Among 13 copper-doped crystals, I searched for one with a change in volume per atom of -2.025 %, within 0.080 %. The calculations used r2SCAN+D3(BJ)-ATM in the unnamed code, one candidate per run.

Each candidate's distance to the site's neighbours is known from earlier calculations, as follows:

<table>
<tr><th>candidate</th><th>crystal structure</th><th>defect</th><th>mean distance to neighbours (Å)</th></tr>
<tr><td>NaZnP</td><td>P4/nmm</td><td>Cu-doped, +3% biaxial strain in the (001) plane, cell of 24 atoms</td><td>2.50</td></tr>
<tr><td>Mg2AlAgS4</td><td>I-42m</td><td>Cu-doped, cell of 40 atoms</td><td>2.31</td></tr>
<tr><td>ZnAg2SiO4</td><td>Pc</td><td>Cu-doped, cell of 32 atoms</td><td>1.97</td></tr>
<tr><td>ZnAl2O4</td><td>spinel</td><td>Cu-doped, cell of 56 atoms</td><td>1.95</td></tr>
<tr><td>CdSe</td><td>rock salt</td><td>Cu-doped, cell of 32 atoms</td><td>2.70</td></tr>
<tr><td>GaAs</td><td>zinc blende</td><td>Cu-doped, cell of 32 atoms</td><td>2.35</td></tr>
<tr><td>Be3P2</td><td>Ia-3</td><td>Cu-doped, cell of 40 atoms</td><td>2.29</td></tr>
<tr><td>MgWO4</td><td>P2/c</td><td>Cu-doped, cell of 24 atoms</td><td>2.08</td></tr>
<tr><td>MgGeP2</td><td>I-42d</td><td>Cu-doped, cell of 40 atoms</td><td>2.32</td></tr>
<tr><td>CdTe</td><td>wurtzite</td><td>Cu-doped, cell of 36 atoms</td><td>2.59</td></tr>
<tr><td>CaF2</td><td>fluorite</td><td>Cu-doped, cell of 24 atoms</td><td>2.27</td></tr>
<tr><td>GeO2</td><td>Pbcn</td><td>Cu-doped, cell of 24 atoms</td><td>1.93</td></tr>
<tr><td>Ag2HgSiTe2Se2</td><td>C2</td><td>Cu-doped, cell of 32 atoms</td><td>2.55</td></tr>
</table>

I went by a trend seen in earlier results for copper-doped crystals. Those with a larger distance to the site's neighbours mostly have a smaller change in volume per atom.

1. The first candidate is Cu-doped Mg2AlAgS4. Its change in volume per atom comes out as -1.234 %.
2. Too high, so I picked Cu-doped Ag2HgSiTe2Se2, whose distance to the site's neighbours is larger at 2.55 Å. Its result is -1.805 %.
3. A straight line through the last two points suggests a distance to the site's neighbours of about 2.64 Å. So I took Cu-doped CdTe, at 2.59 Å, the closest remaining match. That gives -1.987 %.

So this is the crystal that meets -2.025 %.